Selecting from crystals of three elements by band gap

Which of 12 crystals of three elements has a band gap of 1.16 eV, within 0.06 eV? The band gap is calculated with PW91 in FLEUR, one candidate at a time. The crystal structures come from an earlier relaxation with LDA. The candidates and their known mean atomic mass are as follows:

| candidate | structure | mean atomic mass (u) |
|---|---|---|
| AlAgO2 | R-3m | 41.7 |
| Cd4Te3Se | P-43m | 113.9 |
| CoPtIr | P3m1 | 148.7 |
| GaInN2 | P-4m2 | 53.1 |
| Co2Cu11Ag3 | P3m1 | 71.3 |
| GaInSb2 | P-4m2 | 107.0 |
| MgZnO2 | R3m | 30.4 |
| GaInP2 | P-4m2 | 61.6 |
| CsBr2F | P4/mmm | 77.9 |
| Sc3In2N5 | Immm | 43.5 |
| GaInAs2 | P-4m2 | 83.6 |
| GaAlAs2 | P-4m2 | 61.6 |

For crystals of three elements, earlier results link a higher mean atomic mass to lower values of band gap in most cases, which guides the choice of candidate.

1. For GaInAs2, the first candidate, the band gap is 0.00 eV.
2. The value is too low, so MgZnO2 is tried next for its lower mean atomic mass of 30.4 u. It gives 1.61 eV.
3. By a straight line through the last two points, the target lies at a mean atomic mass near 45.3 u. The closest candidate left, Sc3In2N5 at 43.5 u, yields 1.02 eV.
4. Through the last two results, a straight line meets the target near a mean atomic mass of 40.4 u. AlAgO2, with 41.7 u, is closest of those left and gives 1.11 eV.

That meets the target of 1.16 eV, and the search stops after four runs.